Target electron affinity among films with (10-10) faces

I look among 16 films with (10-10) faces for one with an electron affinity of 4.49 eV within 0.06 eV, calculating each candidate in turn with LDA in GPAW.

Earlier calculations provide the mean nearest-neighbour distance for each candidate, as follows.

```
candidate,crystal structure,film,mean nearest-neighbour distance (Å)
GeS2(10-10),P3_221,11.5 Å,2.21
Al4SbAs3(10-10),–,"14 Å, Sb at the surface",2.45
B6AsP2N3(10-10),P31m,8.7 Å,1.62
Al4As3N(10-10),–,"14 Å, N at the surface",2.24
Cd3Te2Se(10-10),–,"12 Å, Se at the surface",2.66
CdTe(10-10),–,"12 Å, Te at the surface",2.74
MgS(10-10),wurtzite,10.5 Å,2.37
CdSe(10-10),wurtzite,3.7 Å,2.53
Cd3Te2S(10-10),–,"12 Å, S at the surface",2.61
AlN(10-10),wurtzite,8.0 Å,1.81
Cd3TeSe2(10-10),–,"11 Å, Te at the surface",2.60
AlAs(10-10),wurtzite,6.9 Å,2.39
Cd3Se2S(10-10),–,"11 Å, S at the surface",2.50
AlP(10-10),wurtzite,16.7 Å,2.33
ZnS(10-10),wurtzite,6.5 Å,2.21
GaAs(10-10),wurtzite,10.3 Å,2.41
```

My choice was guided by earlier results for films with (10-10) faces. In these, a larger mean nearest-neighbour distance mostly comes with a larger electron affinity. The first candidate is AlAs(10-10), with an electron affinity of 4.06 eV. The result is too low. I move to a larger mean nearest-neighbour distance and try Cd3Te2Se(10-10) (2.66 Å), which gives 4.68 eV. A straight line through the last two results puts the target at a mean nearest-neighbour distance of about 2.58 Å. Of the remaining candidates, Cd3TeSe2(10-10) comes nearest (2.60 Å), and it gives 4.53 eV. This is the crystal I was looking for.